Using ABINIT with PBEsol, we determine the pressure at which the volume per atom of Rh (fcc) comes to 13.412 Å³, allowing a tolerance of 0.020 Å³. Runs are limited to 0, 2.5, 5, 7.5 and 10 GPa, and no intermediate settings are available.

The first run, at 5 GPa, gives 13.307 Å³. So far the value is too low. It is known that pressure lowers the volume per atom. The search therefore moves to 2.5 GPa, which gives 13.414 Å³. This agrees with the target of 13.412 Å³ within the tolerance, and the search ends after two runs.